Finding the right pressure for a chosen density in Ru (hcp)

The task is to find the pressure at which Ru (hcp) has a density of 12.679 g/cm³, within 0.010 g/cm³, using PET-OMAD-S calculations in UPET. The calculations can only be run at a fixed set of settings: 0, 2, 4 and 6 GPa.

At 0 GPa, the starting point, the result is 12.609 g/cm³. It is well established that pressure raises the density. Given that the current value is too low, 4 GPa is the natural next choice, and it yields 12.761 g/cm³. Going by a straight line through the last two runs, the target should be near 1.8 GPa. The nearest setting, 2 GPa, produces 12.686 g/cm³. With that, the target of 12.679 g/cm³ is met within the tolerance after three runs.